Task: find the biaxial strain in the (100) plane at which TiNbAl3IrRu4 (Amm2) has a volume per atom of 13.84 Å³ (tolerance 0.02 Å³). Calculations are run with PBEsol in VASP 6.6.1. Runs are possible only at the following settings: -2.25, -1.5, -0.75 and 0 %.

The search begins at 0 %, which gives 13.96 Å³.

The value so far is too high. Since stretching a crystal usually gives it more volume, the next setting was taken on the side this indicates: -0.75 %, which gave 13.85 Å³. This is within the tolerance, and the search ends.